### Finding a crystal with a set density of states near the Fermi level among crystals of space group F-43m that contain ruthenium

This section searches 9 crystals of space group F-43m that contain ruthenium for a density of states near the Fermi level of 0.96 states/eV per atom, within 0.03 states/eV per atom. Each candidate is calculated in turn with PBE in VASP 6.6.1. The mean atomic mass is known for all candidates. The table lists it.

```
candidate   mean atomic mass (u)
BaSrHfRuO6                  60.1
AlFeNiRu                    60.6
TaRuGePbO6                  65.8
LaTiRuSnO6                  50.3
CaZrRuPbO6                  53.6
AlCoAgRu                    73.7
TiAlAgRu                    70.9
NbAlAgRu                    82.2
HfRu5                      114.0
```

Within crystals of space group F-43m that contain ruthenium, the density of states near the Fermi level is mostly higher where the mean atomic mass is higher. This rule from earlier results directs the search.

Candidate 1 is AlCoAgRu, with a density of states near the Fermi level of 1.08 states/eV per atom. The target is lower than this. A lower mean atomic mass is needed. TaRuGePbO6, with 65.8 u, yields 0.33 states/eV per atom. The straight line through the last two results points to a mean atomic mass of about 72.4 u. The next candidate is TiAlAgRu, at 70.9 u. Its value is 0.75 states/eV per atom. This search found no crystal that meets the target of 0.96 states/eV per atom. After three runs, the expected mean atomic mass lies between 70.9 u and 73.7 u. None of the candidates not yet tried has a value there. The closest result came from AlCoAgRu, at 1.08 states/eV per atom.